We want to find, among 12 beryllium vacancies in crystals that contain beryllium, one with a defect formation energy of 1.33 eV give or take 0.30 eV. Each candidate is calculated in turn using UPET 0.3.1 with PET-OMat-S. From earlier calculations, the outward shift of the neighbours of every candidate is already known:

| candidate | crystal structure | defect | mean outward shift of neighbours (Å) |
|---|---|---|---|
| MgBe3O4 | Cm | Be vacancy (site 3 of 3), cell of 31 atoms | 0.20 |
| BeCdSn2As4 | I-42m | Be vacancy, cell of 31 atoms | -0.20 |
| Be3Cd3SeS5 | P3m1 | Be vacancy (site 3 of 3), cell of 35 atoms | 0.35 |
| MnBe2 | P6_3/mmc | Be vacancy (site 1 of 2), cell of 35 atoms | -0.05 |
| BeCo2Si | Heusler | Be vacancy, cell of 31 atoms | 0.01 |
| YNbBe2Si2 | P-3m1 | Be vacancy, cell of 23 atoms | -0.14 |
| BaBe3O4 | P-62c | Be vacancy (4-fold site), cell of 63 atoms | 0.31 |
| Be4NiSi | F-43m | Be vacancy, cell of 23 atoms | -0.07 |
| TiBe3 | R-3m | Be vacancy (site 2 of 3), cell of 35 atoms | -0.02 |
| ZnBeSe2 | P3m1 | Be vacancy, cell of 35 atoms | 0.02 |
| ZnBe3O4 | Amm2 | Be vacancy (site 2 of 2), cell of 31 atoms | 0.30 |
| BeGeAs2 | P3m1 | Be vacancy, cell of 35 atoms | 0.01 |

Previous results for beryllium vacancies in crystals that contain beryllium show defect formation energy mostly increasing with outward shift of the neighbours, so the candidates are chosen with that in mind.

To begin, we calculate the Be vacancy in BaBe3O4 and obtain 6.96 eV.

That is too high, so we move to a crystal with a smaller outward shift of the neighbours: the Be vacancy in Be4NiSi, at -0.07 Å. It gives 0.19 eV.

Drawing a straight line through the two latest results, we expect the target near an outward shift of the neighbours of -0.01 Å. The closest remaining candidate is the Be vacancy in TiBe3 (-0.02 Å), which gives 1.50 eV.

The result lies within the tolerance, which makes this crystal the answer.